## Finding the biaxial strain in the (0001) plane that gives CeYCo6B4 (P6/mmm) a set density

We want the biaxial strain in the (0001) plane at which the density of CeYCo6B4 (P6/mmm) reaches 8.03 g/cm³, within 0.02 g/cm³. PET-OMat-S calculations in UPET 0.3.1 answer this. Our data set gives results at -3, -1.5, 0, +1.5 and +3 % only.

The search starts at +1.5 %, with a result of 7.80 g/cm³.

Here stretching a crystal usually lowers its density. Our result is too low, so 0 % is the sensible next step. It yields 7.91 g/cm³.

The linear estimate from the last two runs is about -1.6 %. The nearest setting we can use is -1.5 %. The result is 8.02 g/cm³.

This is close enough. We end the search here.